Picking a crystal from crystals of space group I4/mmm by its density

Calculations with PBE in the unnamed code, one candidate at a time, are used to find which of 11 crystals of space group I4/mmm has a density of 20.915 g/cm³, allowing 0.800 g/cm³.

For every candidate, the mean atomic mass is known in advance and given in the following table.

```
candidate,mean atomic mass (u)
Sr3Nb,89
Ir,192
Sn4Se3S,93
PtOs2,192
Nb2SiO2,49
TaH4,37
Rb3Mg,70
Sn3H,89
AlGa2N3,35
Ge2Sb3O,88
Na,23
```

Past results for crystals of space group I4/mmm suggest that a higher mean atomic mass mostly comes with a higher density. The search leans on that tendency when picking candidates. First in line is Na, with a calculated density of 1.032 g/cm³. Since the value is below the target, the search moves to a crystal with a higher mean atomic mass, namely PtOs2 (192 u), which gives 20.947 g/cm³. This is within the tolerance of the target value, so this crystal is the answer.